Here we search for one setting. What biaxial strain in its plane brings the film height of NbWS4 (single layer) to 3.05 Å? We accept any result within 0.01 Å. The runs use the unnamed code with r2SCAN. Keep in mind that we cannot pick any setting we like. Runs exist for -1.5, 0, +1.5 and +3 % and nothing else.

The first run is at 0 %. It gives 3.12 Å. That is too high. One run does not tell us which way to go. So we make a second run, at +1.5 %. It gives 3.08 Å. A linear estimate gives about +2.6 %. We pick +3 %, the closest available setting. The run gives 3.05 Å. The search ends here. 3.05 Å at +3 % meets the target of 3.05 Å.